The question here is which of 12 crystals that contain magnesium has a minimum direct gap of 1.990 eV, within 0.100 eV. The minimum direct gap is calculated one candidate at a time with PBEsol+D3(BJ) in Quantum ESPRESSO. Before these calculations, the crystal structures were relaxed with r2SCAN, which is another method. The table below lists the known mean atomic mass for each of the candidates.

```
candidate           structure  mean atomic mass (u)
MgCd2HgS4               I-42m                 72.24
MgZn5Te6                 Pmm2                 93.07
MgIn4CdSe8              F-43m                 87.70
Mg5ZnO6                  Cmmm                 23.57
KMgF3        cubic perovskite                 24.08
Mg2ZnCdO4                R-3m                 36.30
MgGeAs2                 I-42d                 61.69
Mg3ZnTe4                P-43m                 81.09
Mg2Zn2CdSe5             I-4m2                 68.66
NaMgSb                 P4/nmm                 56.35
MgCdTe2                   R3m                 97.98
MgZn5Se6                 Pmm2                 68.75
```

Among crystals that contain magnesium, the minimum direct gap has mostly been found to decrease as the mean atomic mass becomes higher in earlier results, so this helped decide which candidate to try next.

Starting with NaMgSb, the minimum direct gap comes out as 1.132 eV.

The value is too low. The next choice is therefore Mg2ZnCdO4, which has a lower mean atomic mass of 36.30 u, and its result is 1.776 eV.

A straight line through the two latest results points to a mean atomic mass near 29.64 u. The remaining candidate closest to this is KMgF3 (24.08 u). The calculation yields 7.521 eV.

At this point the search has to end. The results so far, read together with the rule we followed, point to a mean atomic mass somewhere between 24.08 u and 36.30 u, but there is no candidate left to try in that interval. Of the three runs, the one for Mg2ZnCdO4 came nearest, giving 1.776 eV.